The aim of this search is to find the biaxial strain in the (100) plane at which the mean nearest-neighbour distance of Al2Ni9Ge (P4/mmm) reaches 2.4769 Å, within 0.0004 Å. Each setting is checked by a calculation with PBEsol in the unnamed code. The available settings are 0, +0.75, +1.5 and +2.25 %, and runs at any other setting are not possible.

At 0 %, the starting point, the result is 2.4859 Å.

With the starting setting at the edge of what is available and its result above the target, the search can only proceed in one direction. It moves to +1.5 %, where the calculation returns 2.4802 Å.

A straight line through the last two runs reaches the target at about +2.37 %. The nearest available setting is +2.25 %, which gives 2.4769 Å.

The result is within the tolerance, so the workflow accepts it and stops the search.